**Searching crystals that contain gallium for a chosen elastic constant C33**

Which of 10 crystals that contain gallium has an elastic constant C33 of 390.63 GPa, within 10.00 GPa? We calculate the elastic constant C33 of one candidate at a time with SevenNet-0 in SevenNet.

From earlier calculations, the mean nearest-neighbour distance of each candidate is known. The values are as follows.

```
candidate            mean nearest-neighbour distance (Å)
Al2Ga4Sb3P3 (P-4m2)                               2.4735
GaAlAs2 (I-42d)                                   2.4810
Ga5SbAs2P2 (R3m)                                  2.4409
Gd2GaAu2As (P-6m2)                                2.8080
Al2GaN3 (P3m1)                                    1.9145
GaCuSn2O6 (R3)                                    2.0208
Al3GaSb2As2 (P3m1)                                2.5276
ScGaAu2S4 (P-3m1)                                 2.3788
YGaIn2O6 (R3)                                     2.0891
Al2GaBN4 (P3m1)                                   1.7817
```

For crystals that contain gallium, earlier results link the two properties in opposite directions: where the mean nearest-neighbour distance is larger, the elastic constant C33 is mostly lower. That pattern steers the search.

1. The search starts with Al2GaBN4. Its elastic constant C33 is 452.80 GPa.
2. Since the value lies above the target, we choose Al2GaN3 for its larger mean nearest-neighbour distance, 1.9145 Å. Its result is 390.08 GPa.

This is the crystal the search is after, found after two runs.